Screening crystals that contain carbon for a target density of states near the Fermi level

Using ABINIT with PBE, 15 crystals that contain carbon are screened one at a time for a density of states near the Fermi level of 0.15 states/eV per atom, within 0.01 states/eV per atom. Before these calculations, all structures were relaxed using r2SCAN. For guidance, the table gives the already known mean atomic mass of every candidate.

```
candidate,mean atomic mass (u)
WSiC2 (R3m),58.99
TaSi2C3 (P3m1),45.53
TiC (rock salt),29.94
MoSi2C3 (P3m1),31.36
TaSiC2 (R3m),58.26
ZrAlCN (R3m),36.06
ZrNbC2 (Pmmn),52.04
HfNbCN (R3m),74.35
SiC (WC type),20.05
ZrTiC2 (Pmmn),40.78
HfAlCN (R3m),57.87
SiC (NiAs type),20.05
Nb2MoCN2 (P-6m2),53.63
Nb2VCN2 (P-6m2),46.13
TaNb2CN2 (P-6m2),67.80
```

Earlier results for crystals that contain carbon show that those with a higher mean atomic mass mostly have a higher density of states near the Fermi level. This guides the choice of candidates. ZrAlCN was calculated first and gives 0.05 states/eV per atom. That is too low, so a crystal with a higher mean atomic mass is next: Nb2VCN2, with a mean atomic mass of 46.13 u. It gives 0.43 states/eV per atom. From the last two results, a linear estimate calls for a mean atomic mass of roughly 38.71 u. Next is ZrTiC2, with 40.78 u, returning 0.15 states/eV per atom. This is the crystal the search was looking for, so it ends here.